### Crystals of space group Cmmm that contain platinum screened by density of states near the Fermi level

We search 12 crystals of space group Cmmm that contain platinum for a crystal whose density of states near the Fermi level is 1.04 states/eV per atom to within 0.03 states/eV per atom. Each candidate is calculated separately with WC, using FLEUR. The structures were not relaxed with the method used for these calculations. They come from an earlier relaxation with PBEsol.

We already have the mean atomic mass for each crystal, as follows.

```
candidate    mean atomic mass (u)
Fe2CoNi2Pt3                   109
MnCo2Pt5                      144
MnFe2Ni2Pt3                   109
MnFePdPt                      103
MnPt5                         172
Pt7Ir                         195
Fe2Ni2PdPt3                   115
PtWO4                          74
Ni3PtGe4                       83
PtIrO4                         75
MnPt7                         178
Fe2Ni2Pt3Rh                   115
```

For crystals of space group Cmmm that contain platinum, earlier results suggest that the density of states near the Fermi level is mostly higher where the mean atomic mass is higher. We use this as a guide.

Starting with Pt7Ir, we obtain 1.65 states/eV per atom. This is too high, so we move to a crystal with a lower mean atomic mass: Fe2Ni2PdPt3, with 115 u. It gives 0.89 states/eV per atom. From a straight line through the two most recent results, the target corresponds to a mean atomic mass of about 131 u. The closest remaining crystal is MnCo2Pt5 (144 u), with a result of 1.03 states/eV per atom. This matches the target of 1.04 states/eV per atom within the tolerance, so this crystal is the one we were looking for, found after three runs.